I want to find the share of Zr replaced by Ti at which Zr2N2O (I4/mmm) has a lattice parameter c of 9.87 Å, within 0.06 Å. For this, I run LDA calculations in CP2K. The protocol allows runs at 0, 25, 50, 75 and 100 % and at no other settings.

I start at 25 %. The result is 10.72 Å. With the value above the target and only one run done, I probe at 75 %. The result is 10.15 Å.

I estimate the target at about 100 % with a straight line through the previous two runs. Running at 100 %, the nearest setting, I obtain 9.83 Å. This is within the tolerance, so I stop here.